The target is a band gap of 1.915 eV, with a tolerance of 0.100 eV. There are 10 crystals that contain mercury to choose from. We calculate them one at a time, with PBE0@PBE in GPAW. The crystal structures were relaxed before these calculations. This was done with another method, PBEsol.

We already know the mean atomic mass of each candidate. They are shown in the table below.

| candidate | mean atomic mass (u) |
|---|---|
| ZnCd2HgTe4 (P-4m2) | 125 |
| MgZnHgTe3 (Imm2) | 112 |
| Cd4HgTe5 (I-4) | 129 |
| HgPtF6 (R-3m) | 64 |
| Mg2ZnHgTe4 (Cm) | 103 |
| K2Hg3Pb2S8 (C2) | 90 |
| MgZnHgS3 (P3m1) | 64 |
| Mg2Hg3Te5 (Imm2) | 129 |
| Rb2HgO2 (I4/mmm) | 81 |
| CdHgW2O8 (P2) | 67 |

Earlier results for crystals that contain mercury show a trend. Those with a higher mean atomic mass mostly have a smaller band gap. We use this to guide our choice.

1. The first candidate is CdHgW2O8. Its band gap comes out as 4.691 eV.
2. This result is too high. So we pick a crystal with a higher mean atomic mass. We choose Mg2Hg3Te5, whose mean atomic mass is 129 u. It gives 1.736 eV.
3. A straight line through the last two results puts the target at a mean atomic mass of about 125 u. Of the remaining candidates, ZnCd2HgTe4 comes nearest (125 u), and it gives 1.863 eV.

This crystal fits. The search is over.